The question is at which pressure the density of Tl (hcp) reaches 11.4 g/cm³, within 0.1 g/cm³. This is answered by calculations with PBE in SIESTA. It should be kept in mind that calculations are possible at 0, 0.5, 1 and 2 GPa and at no other settings.

The initial run was done at 0 GPa and yields 10.7 g/cm³. The value so far is too low. Since pressure raises the density, the next run uses 1 GPa, which gives 11.0 g/cm³. A linear estimate from the last two runs puts the target at about 2.33 GPa. The closest setting available, 2 GPa, was used and gives 11.4 g/cm³. The target of 11.4 g/cm³ is thus met within tolerance, and the search stops here.